To determine which of 10 crystals of three elements has a maximum zone-centre phonon frequency without LO shift of 718.7 cm⁻¹ (tolerance 20.0 cm⁻¹), successive LDA calculations were performed in Quantum ESPRESSO, one candidate at a time.

The mean atomic mass of every candidate is known in advance and is given in the following table.

\begin{tabular}{lrr}
\hline
candidate & structure & mean atomic mass (u) \\
\hline
TiSnO3 & cubic perovskite & 43 \\
MgZrO3 & Amm2 & 33 \\
Zn2TeS & P3m1 & 73 \\
NbNiSi & half-Heusler & 60 \\
ScInN2 & P-4m2 & 47 \\
Zn2SeS & P3m1 & 60 \\
YInAg2 & Heusler & 105 \\
Hf5SiN8 & I-4 & 74 \\
CdPbSe2 & P-4m2 & 119 \\
Al2InSb3 & I-4m2 & 89 \\
\hline
\end{tabular}

Among crystals of three elements, earlier results show that a higher mean atomic mass generally goes with a lower maximum zone-centre phonon frequency without LO shift. This trend guided the choice of candidates.

The initial candidate was Zn2SeS, whose maximum zone-centre phonon frequency without LO shift came out at 312.6 cm⁻¹. To raise the value, a candidate with a lower mean atomic mass was selected. MgZrO3, with 33 u, gave 719.8 cm⁻¹. This crystal thus satisfies the target of 718.7 cm⁻¹ and concludes the search.